Which of 10 crystals of space group R-3m that contain boron has a Young's modulus of 337.2 GPa, within 5.0 GPa? Candidates are calculated one by one with PET-OMAD-S in UPET 0.3.1.

For each candidate, earlier calculations have already given the formation energy:

```
candidate  formation energy (eV/atom)
Lu2HfB6                         -0.76
B6Bi                             0.16
Lu2YB6                          -0.62
Ta2MoB6                         -0.59
NbV2B6                          -0.76
ZrNb2B6                         -0.89
Nb2MoB6                         -0.63
ZrAl2B6                         -0.34
V2MoB6                          -0.63
AlB12C2                         -0.05
```

For crystals of space group R-3m that contain boron, a higher formation energy has mostly come with a lower Young's modulus in earlier results, and the choice uses this.

1. The first candidate is Nb2MoB6. Its Young's modulus comes out as 427.4 GPa.
2. The last result is above the target, so the search moves to a higher formation energy. ZrAl2B6, with -0.34 eV/atom, gives 340.3 GPa.

This is the crystal that was looked for.